Goal: find which of 12 crystals that contain silicon comes to an effective hole mass of 0.592 mₑ, within 0.090 mₑ. I ran AM05 in VASP 6.6.1, one candidate after another. The crystal structures were relaxed with PBEsol before these calculations. The table below gives the band gap of each candidate, taken from earlier calculations.

| candidate | band gap (eV) |
|---|---|
| Si4Ge3SnC8 (R3m) | 1.2 |
| Si4PbC5 (I-4) | 1.8 |
| Si4SnC5 (I-4) | 1.5 |
| ZrSiC2 (P3m1) | 0.8 |
| SiGe2SnO8 (P-1) | 1.9 |
| HfSi2GeO8 (Imm2) | 2.7 |
| HfTiSiSnO8 (Pmmm) | 1.4 |
| Si4GeC5 (I-4) | 1.4 |
| ScInSi2O7 (C2/m) | 3.7 |
| ZrHfSiSnO8 (Pmmm) | 1.7 |
| LuScSi2O7 (C2) | 4.8 |
| ZrSi4C5 (I-4) | 1.8 |

I chose the next candidate using a trend from earlier results for crystals that contain silicon: where the band gap is larger, the effective hole mass is mostly larger as well. The first candidate is SiGe2SnO8, and its effective hole mass comes out as 1.314 mₑ. That is too high, so next is a crystal with a smaller band gap: ZrSiC2, with 0.8 eV. It gives 0.614 mₑ. This crystal is the match, and the search is finished after two runs.